Runs with r2SCAN in VASP determine the biaxial strain in the (0001) plane at which Ga2AsP (P3m1) has a density of 4.43 g/cm³, within 0.02 g/cm³. Only the settings 0, +1.5, +3 and +4.5 % are available for this search.

A first run at 0 % returns 4.75 g/cm³. The current value is too high. It is known that stretching a crystal usually lowers its density. This points the search to +1.5 %, and the run there gives 4.64 g/cm³.

By a linear estimate from the last two runs, the target lies at about +4.4 %. At the nearest setting, +4.5 %, the result is 4.42 g/cm³. This meets the target of 4.43 g/cm³ within the tolerance, so no further run follows.